We search for the biaxial strain in the (001) plane that brings the mean nearest-neighbour distance of Hf2Ti3C2N3 (I4/mmm) to 2.1189 Å ± 0.0010 Å, using PET-OMat-S in UPET 0.3.1. Only 0, +0.8, +1.6 and +2.4 % can be used as settings for the runs.

The search begins at +2.4 %, with a result of 2.1060 Å. Since the first run, at the extreme setting, came out too low, the search can only move in one direction. +0.8 % comes next and gives 2.1194 Å. This is within the tolerance, so the search ends after two runs. Between the runs, interpolation gives about +0.860 % for exactly 2.1189 Å.